For GaP (zinc blende), we look for the thickness of a film with (110) faces that gives an electron affinity of 4.137 eV, accepting a deviation of 0.010 eV. The runs are done with GPAW 26.7.0 at the HSE06@PBE level. The calculations used structures that had first been relaxed with PBEsol. In this protocol, the allowed settings are fixed to 5.8, 9.6, 13.5 and 17.3 Å. Intermediate settings cannot be run.

The first run, at 9.6 Å, gives 4.169 eV.

That is too high. With one run we cannot tell which way to go, so a second run is made at 13.5 Å. It gives 4.143 eV.

That is close enough to the target, and no further run is needed.